**How to search crystals of space group P2 for a target minimum optical phonon frequency**

We have 9 crystals of space group P2, and we want to find one with a minimum optical phonon frequency of 18 cm⁻¹, within 3 cm⁻¹. The minimum optical phonon frequency is calculated with PET-OMat-S in UPET 0.3.1, one candidate at a time.

The table below lists the bulk modulus of each candidate, known from earlier calculations.

```
candidate  bulk modulus (GPa)
Na6WSiO8                56.78
Fe2WMoO8               130.37
ZrTiVSi6               141.89
MgZnMo2O8              126.38
Co2WMoO8               142.39
HfTi2MoO8              175.56
Si4GeSn3                56.48
Hf2WGeO8               128.97
CdHgTeS                 28.11
```

When we choose among the candidates, a pattern from earlier results helps. In crystals of space group P2, those with a higher bulk modulus mostly also have a higher minimum optical phonon frequency.

We begin the search with HfTi2MoO8. The result is 113 cm⁻¹. Since the value exceeds the target, the next candidate should have a lower bulk modulus. The calculation for CdHgTeS, whose bulk modulus is 28.11 GPa, gives 17 cm⁻¹. This lies close enough to 18 cm⁻¹, so the search ends with this crystal after two runs.